Finding a target net spin moment per atom among crystals of space group P-3m1

This entry searches 10 crystals of space group P-3m1 for a net spin moment per atom of 1.189 μB, within 0.050 μB. Each candidate is calculated in turn with WC in GPAW 26.7.0. The geometries used here come from an earlier relaxation with PBEsol. The densities of states near the Fermi level of the candidates come from earlier calculations. They are as follows.

| candidate | DOS within 0.2 eV of the Fermi level (states/eV per atom) |
|---|---|
| CaMn2Sb2 | 1.03 |
| Fe2Co3Pt | 0.93 |
| Ta2CrC3 | 0.38 |
| MnFe2 | 1.16 |
| MnHgTe2 | 0.49 |
| MnCoTe2 | 0.77 |
| MnZnTe2 | 0.55 |
| MnMoP2 | 0.47 |
| MnCdTe2 | 0.45 |
| VMnP2 | 0.74 |

Earlier results for crystals of space group P-3m1 show that a higher density of states near the Fermi level mostly goes with a larger net spin moment per atom. This guides the choice of candidates.

The first run is for VMnP2. Its net spin moment per atom is 0.291 μB. The result is below the target. The next candidate should have a higher density of states near the Fermi level. MnFe2, at 1.16 states/eV per atom, gives 1.653 μB. Linear estimate from the last two results: density of states near the Fermi level of about 1.02 states/eV per atom. Nearest remaining candidate: CaMn2Sb2, at 1.03 states/eV per atom. Result: 1.183 μB. The search ends with this crystal, after three runs. Its result is within the tolerance.